**Tuning the mean nearest-neighbour distance of Ni6SbTe2 (I4mm) by shear strain between [001] and [100]**

This entry tracks a search for the shear strain between [001] and [100] that brings the mean nearest-neighbour distance of Ni6SbTe2 (I4mm) to 2.5234 Å, within 0.0008 Å, using PET-OMAD-S calculations in UPET. Bear in mind that we can only look at 0, +1.12, +2.25 and +3.38 %, since those are the settings for which runs can be done here.

At 0 %, the starting point, the result is 2.5398 Å. The first run sat at one end of the available settings and its value came out too high. That leaves only the settings on one side, so the next run uses +1.12 %, which gives 2.5341 Å. A straight line through the last two runs reaches the target at about +3.2 %. The nearest available setting is +3.38 %, which gives 2.5229 Å. That is close enough to the target of 2.5234 Å, and the search ends.